The mean nearest-neighbour distance of Fe4Ni3Pt (Cmmm) is to be brought to 2.4797 Å, within 0.0010 Å, by choosing the strain along [010] under uniaxial stress. Each run is an EAM calculation in LAMMPS 22 Jul 2025. Only -1, 0, +1 and +2 % may be used as settings for the runs.

A first calculation at 0 % yields 2.4973 Å. The result is too high. To find the direction a second run is needed: at +2 % it gives 2.4792 Å. This is within the tolerance of the target, so the search ends here. By interpolation, the setting for exactly 2.4797 Å is about +1.94 %.